**Selecting among crystals that contain indium by their volumes per atom**

Using MACE 0.3.16 at the MACE-MPA-0 level, I search 12 crystals that contain indium for a volume per atom of 30.49 Å³, with a tolerance of 0.70 Å³, calculating one candidate at a time.

I use the known mean atomic mass of the candidates, given below, to guide the search.

```
candidate    structure  mean atomic mass (u)
Ga3InN4           Amm2                    48
Y2InN3           P-3m1                    56
AlGa2In3Sb6       P31m                   103
Ga2InN3         C222_1                    49
In3SbTe2          Immm                   120
In2TeN            Imma                    93
AlGaInSb2As         Cm                    88
InCu2         P6_3/mmc                    81
Zr2InN3           Immm                    57
YIn3As2Br6        Fmmm                    89
In2CdSe4          Ama2                    94
NbIn7            Im-3m                   112
```

For crystals that contain indium, earlier results indicate that the volume per atom is mostly larger where the mean atomic mass is higher. This guides my choice. For the first candidate, NbIn7, the calculation gives 24.37 Å³. The result falls short of the target. I therefore choose In3SbTe2, whose mean atomic mass is higher at 120 u, and obtain 30.02 Å³. This crystal matches the target of 30.49 Å³ within the tolerance, so it is the one I was looking for. The search took two runs.